We look for a crystal among 15 films with (010) faces whose ionisation energy is 6.01 eV, within 0.10 eV. The ionisation energy is calculated with r2SCAN, using GPAW 26.7.0, for one candidate after the other. The table below collects the band gap of the candidates, taken from earlier calculations.

```
candidate         crystal structure              film  band gap (eV)
Ga2In2SbAs3(010)                 Cm            10.6 Å            0.9
Al2InSb2As(010)                  Cm             8.7 Å            1.2
B4PN3(010)                       Cm             4.1 Å            0.5
BiSI(010)                      Pnma             8.4 Å            2.4
CaCl2(010)                     Pnnm            16.0 Å            5.8
Si3Sn(010)                     Fmm2   9.6 Å, H-capped            1.0
MgZn2Se3(010)                  Imm2            18.3 Å            2.5
CsCN(010)                      Amm2            11.5 Å            4.9
CdBiS2Br(010)                  C2/m             8.0 Å            2.3
Si2Ge(010)                     Imm2  11.7 Å, H-capped            1.2
PbSO3(010)                   P2_1/m            10.8 Å            3.4
HfGeO4(010)                    Cmmm            13.3 Å            1.9
NaNO2(010)                     Imm2            13.5 Å            2.3
Cd3Se2S(010)                 Cmc2_1             3.7 Å            2.2
Sr3P4(010)                     Fdd2             8.6 Å            1.3
```

In earlier results for films with (010) faces, the band gap and the ionisation energy mostly rise together, so a larger band gap points to a higher ionisation energy. This guides the choice.

A first calculation for CdBiS2Br(010) gives 6.39 eV.

That is too high. Moving to a smaller band gap, we take HfGeO4(010), whose band gap is 1.9 eV. Its result is 7.68 eV.

The result for HfGeO4(010) went the wrong way, despite the rule of thumb. The band gap alone does not settle the question, so we keep searching. Since the result is above the target, we look for a smaller band gap. B4PN3(010), at 0.5 eV, gives 6.05 eV.

This result meets the tolerance, so this crystal is the one we wanted.